### The ionisation energy of films with (100) faces that contain oxygen and the selection of a candidate

Which of 9 films with (100) faces that contain oxygen has an ionisation energy of 4.79 eV, within 0.20 eV, is settled here by calculating the candidates one after another with AM05 in SIESTA. Before these calculations, all structures were relaxed with PBEsol.

Earlier calculations give the band gap of each candidate, as listed below.

| candidate | crystal structure | film | band gap (eV) |
|---|---|---|---|
| Ba2Mn2Se2OF2(100) | I4/mmm | 4.2 Å | 0.5 |
| Zn2GeSn2O8(100) | C2/m | 15.6 Å | 1.8 |
| InHO2(100) | Pmn2_1 | 8.2 Å | 1.5 |
| Ba2CaB2O6(100) | C2/m | 4.2 Å | 2.7 |
| SiO2(100) | rutile | 6.3 Å | 4.5 |
| HfTiO4(100) | P-42_1m | 4.7 Å | 3.7 |
| NbMnO4(100) | I-4m2 | 3.9 Å | 0.9 |
| HfO2(100) | Pca2_1 | 10.4 Å | 4.1 |
| BaCaZr2O6(100) | Imm2 | 8.8 Å | 3.5 |

Earlier results for films with (100) faces that contain oxygen show that those with a larger band gap mostly have a higher ionisation energy. This guides the choice among the candidates.

Starting with Ba2CaB2O6(100), the calculation gives 3.08 eV. To bring the value up, the next candidate is HfO2(100), whose band gap is larger at 4.1 eV. The result is 6.98 eV. The last two results, joined by a straight line, point to a band gap of about 3.3 eV. With 3.5 eV, BaCaZr2O6(100) comes closest of the remaining candidates. Its result is 5.66 eV. Taken together, the three runs narrow the expected band gap of the wanted crystal to the range between 2.7 eV and 3.5 eV, with 4.79 eV as the aim. None of the candidates not yet tried lies in that range, so the search stops here. The closest value obtained was 5.66 eV, for BaCaZr2O6(100).